Here the candidates are 14 crystals of the NiAs type, and the target is a lattice parameter a of 4.226 Å within 0.040 Å. We compute it with PBE in the unnamed code for one crystal at a time. The following table gives the known mean atomic mass of each candidate.

```
candidate  mean atomic mass (u)
AlSn                       72.8
InSb                      118.3
LaI                       132.9
NiBi                      133.8
TiS                        40.0
LaAs                      106.9
CrSb                       86.9
FeS                        44.0
TiCu                       55.7
TiAs                       61.4
TaSb                      151.4
SiGe                       50.4
GaAs                       72.3
MgTe                       76.0
```

In earlier work on crystals of the NiAs type, crystals with a higher mean atomic mass mostly had a larger lattice parameter a. We rely on this trend, within crystals of the NiAs type, to pick the next candidate.

The first candidate is FeS, and its lattice parameter a comes out as 3.331 Å. The result is below target, so NiBi, with a higher mean atomic mass of 133.8 u, is next. It gives 4.183 Å. With the value too low, the next choice is TaSb, which has a higher mean atomic mass of 151.4 u and gives 4.227 Å. This crystal matches the target of 4.226 Å, and the search ends after three runs.